The aim here is to find the biaxial strain in the (001) plane at which SnPbO2 (P4/nmm) attains a volume per atom of 19.68 Å³, to within 0.02 Å³. The volume per atom is computed with PBE+D3(BJ) in SIESTA 5.4.2. It should be kept in mind that the calculations were restricted to -1.6, -0.8, 0, +0.8 and +1.6 %.

The first run, at 0 %, gives 19.62 Å³. The current value is too low, and the physics offers a clear guide here: stretching a crystal usually gives it more volume. Following this, the search turns to +1.6 %, where the value is 19.82 Å³. The last two runs, joined by a straight line, point to roughly +0.48 %. At +0.8 %, the closest setting available, the value is 19.68 Å³. The value falls within the tolerance, and the search stops here, having used three runs.

The table below lists every run described above, in the order in which it was carried out.

| strain (%) | volume per atom (Å³) |
|---|---|
| 0 | 19.62 |
| 1.6 | 19.82 |
| 0.8 | 19.68 |